This section determines the share of Si replaced by Ge at which the bulk modulus of HfSiS (P4/nmm) reaches 141.0 GPa, within 0.4 GPa, using PBEsol calculations in VASP. Runs can be carried out at 0, 25, 50, 75 and 100 %, and at no other setting.

At 0 %, the initial run gives 149.1 GPa.

The value from the first run, made at the end of the available range, is too high. The search accordingly moves to the settings that remain on one side, beginning with 25 %, which gives 146.7 GPa.

By a linear estimate through the last two points, the target lies at about 84 %. The next run therefore uses 75 % and gives 141.8 GPa.

Because the previous step fell short, the setting is advanced to 100 %. The result is 139.7 GPa.

No available setting meets the target within the tolerance. The target of 141.0 GPa lies between the results for the neighbouring settings 75 % and 100 %, but neither result is close enough. The nearest is 75 %, with 141.8 GPa, and a linear interpolation between the two reaches the target at about 85 %.

In the order in which they were performed, the runs are as follows.

| share replaced (%) | bulk modulus (GPa) |
|---|---|
| 0 | 149.1 |
| 25 | 146.7 |
| 75 | 141.8 |
| 100 | 139.7 |